Goal: find the pressure at which the lattice parameter c of Ni2CuSn (Amm2) reaches 9.314 Å, within 0.006 Å. Calculations with CHGNet 0.3.0 in the chgnet package. Only 0, 1.5, 3, 4.5 and 6 GPa are open for calculation.

Starting at 0 GPa: 9.407 Å. Current result: too high. Because pressure usually shortens the lattice parameters, 3 GPa is the setting to try next. The run gives 9.344 Å. A straight line through the last two runs reaches the target near 4.4 GPa. Nearest available setting 4.5 GPa gives 9.317 Å. Close enough to the target of 9.314 Å. Search finished.